At which biaxial strain in the (001) plane does the volume per atom of Cs4PF (Pmn2_1) reach 45.7 Å³, within 0.1 Å³? We answer this with calculations using PBEsol in VASP 6.6.1. The available settings are 0, +1.5, +3 and +4.5 %. Values between them cannot be run.

At 0 %, the first run gives 43.9 Å³. At this point the result is too low. It is known that stretching a crystal usually gives it more volume. Applying this, the next setting is +1.5 %, and the run gives 44.8 Å³. A straight line through the last two runs reaches the target at about +3.0 %. The nearest available setting is +3 %, and it gives 45.7 Å³. This lies within the tolerance around the target, and the search is complete after three runs.